## Searching crystals that contain copper for a target longitudinal speed of sound

The search covers 17 crystals that contain copper. The goal is a longitudinal speed of sound of 5.450 km/s, within 0.050 km/s. Each candidate is calculated in turn with MEAM in LAMMPS. The mean atomic mass of each candidate is listed below. These values are already known.

```
candidate	mean atomic mass (u)
Cu4Pt (Immm)	90
CoCu (Amm2)	61
NiCu4 (R-3m)	63
Cu4Pt (R-3m)	90
CoCu (Pmm2)	61
Cu5Pt (Cmmm)	85
Ni3Cu (Cu3Au type)	60
Co7Cu (C2/m)	60
CoCu (R-3m)	61
Cu5Pt (C2/m)	85
CoCu3 (Cu3Au type)	62
CoCu (P4/mmm)	61
CoCu4 (C2/m)	63
CuAg (R-3m)	86
Ni3Cu4 (C2/m)	61
NiCu6 (C2/m)	63
CoCu2 (I4/mmm)	62
```

Earlier results on crystals that contain copper give a trend. Where the mean atomic mass is higher, the longitudinal speed of sound is mostly lower. The choice of candidate follows it.

The first calculation, for CoCu4, gives 5.104 km/s. The value is too low. So the next pick is Ni3Cu, whose mean atomic mass is lower, at 60 u. It gives 5.655 km/s. Since this exceeds the target, the search moves to a higher mean atomic mass. CoCu2 has 62 u and gives 5.238 km/s. This is below the target. A candidate with a lower mean atomic mass is needed, and CoCu (Amm2) (61 u) is chosen. It gives 5.491 km/s. This crystal is the one sought. No further candidates need checking.